GPAW calculations with PBEsol guide the search. The target is a lattice parameter b of 11.0734 Å for In4Te2SeS (Fmm2), within 0.0300 Å. We vary the pressure. We can run the calculation only at 0, 1, 2 and 4 GPa.

At 0 GPa the calculation gives 11.3800 Å. Our current result is too high. Because pressure usually shortens the lattice parameters, we choose 1 GPa next. That run gives 11.2057 Å.

The linear estimate from the last two runs is about 1.8 GPa. The nearest setting we can use is 2 GPa. The result is 11.0640 Å. This meets the target of 11.0734 Å. The search ends.